We want the mean nearest-neighbour distance of ZnHgTeSe (R3m) to be 2.532 Å, within 0.001 Å. The question is which biaxial strain in the (10-10) plane gives this. Calculations with PBEsol in VASP 6.6.1 answer it. A calculation is possible at -3, -2, -1 and 0 %, but at no other setting.

We start at 0 %. The result is 2.541 Å.

We have a value that is too high. It is known that stretching a crystal usually moves its atoms apart. This points to -1 % as the next setting. That run gives 2.532 Å.

That is within the tolerance, and no further run is needed.